At which pressure does the lattice parameter c of CdCu2SnO4 (P-3m1) reach 10.9832 Å, within 0.0200 Å? Calculations with PET-OMat-S+D3(BJ) in UPET answer this. Settings other than 0, 1, 2 and 3 GPa are not available.

First run: 0 GPa, with 11.0776 Å. So far the value is too high, and pressure usually shortens the lattice parameters. This points to 1 GPa, which gives 10.9721 Å. This meets the target within the tolerance, and no further runs are needed. Between the runs, interpolation gives 10.9832 Å at about 0.89 GPa.